At which biaxial strain in the (0001) plane does the maximum zone-centre phonon frequency without LO shift of LaAlO3 (R-3c) reach 755.5 cm⁻¹, within 3.0 cm⁻¹? Calculations with LDA in VASP answer this. The choice of setting is restricted to 0, +1, +2 and +3 %.

Starting at +3 % gives 717.2 cm⁻¹.

With the first run at an extreme setting giving too low a value, the search can continue on one side only. It continues with +1 %, which gives 757.4 cm⁻¹. The target 755.5 cm⁻¹ is met within the tolerance, which ends the search after two runs.